At which share of Hf replaced by Zr does the volume per atom of HfO2 (P2_1/c) reach 11.28 Å³, within 0.02 Å³? We answer this with PBEsol calculations in VASP 6.6.1. Calculations are available only at 0, 25, 50, 75 and 100 %.

At 100 %, the result is 11.65 Å³. The opening run at an extreme setting came out too high, which leaves settings on one side only. At 75 %, the value is 11.55 Å³. From a straight line through the last two points, the target lies near 7 %. The run at 0 %, closest to it, yields 11.28 Å³. This is within tolerance, and the search ends.